Target: an effective electron mass of 0.36 mₑ, within 0.02 mₑ, among 9 crystals of three elements. Candidates are computed one by one using rSCAN in VASP 6.6.1. The geometries come from an earlier PBEsol relaxation.

Each candidate's minimum direct gap, from earlier calculations:

| candidate | structure | minimum direct gap (eV) |
|---|---|---|
| CdCO3 | Pnma | 2.9 |
| Hf3Ge3N8 | P-6 | 2.1 |
| Si7GeC8 | R3m | 3.3 |
| Al2Ga3N5 | Imm2 | 3.1 |
| SiGeO4 | C2 | 4.8 |
| Zn2TeSe | P3m1 | 1.0 |
| AlGa3O6 | Cm | 3.4 |
| Y2In3N5 | I4/mmm | 1.1 |
| HfGeO4 | Cmmm | 2.2 |

Following earlier results for crystals of three elements, in which a larger minimum direct gap mostly came with a larger effective electron mass, the choice is made accordingly.

Starting with Zn2TeSe, the effective electron mass comes out as 0.14 mₑ. Too low. Next is CdCO3, with the larger minimum direct gap of 2.9 eV, giving 0.61 mₑ. From a straight line through the last two points, the minimum direct gap should be near 1.9 eV. We choose Hf3Ge3N8, with 2.1 eV, and obtain 0.33 mₑ. A linear estimate from the last two results points to a minimum direct gap near 2.2 eV, so we take HfGeO4 (2.2 eV), the nearest remaining, and get 0.37 mₑ. That is within tolerance. This crystal is the one looked for, and the search ends.